My question here is simple: what biaxial strain in the (001) plane brings the minimum direct gap of LiCl (rock salt) to 6.49 eV, give or take 0.02 eV? To find out, I ran PBEsol calculations in VASP 6.6.1. The settings available to me were limited to -2, -1, 0, +1 and +2 %.

I started at +2 % and got 6.18 eV. Because I had started at an extreme setting and fallen short, there was only one direction left to go. I moved to 0 % and obtained 6.37 eV. A straight line through the last two runs reaches the target at about −1.3 %. The nearest setting available is −1 %, and it gives 6.42 eV. Drawing a straight line through the last two results, I expect the target near −2.4 %. I ran the closest available setting, −2 %, and got 6.48 eV. That is close enough to the target of 6.49 eV, so the search ends after four runs.

Laid out in one place, and in the order in which they were made, the runs look like this.

| strain (%) | minimum direct gap (eV) |
|---|---|
| 2 | 6.18 |
| 0 | 6.37 |
| −1 | 6.42 |
| −2 | 6.48 |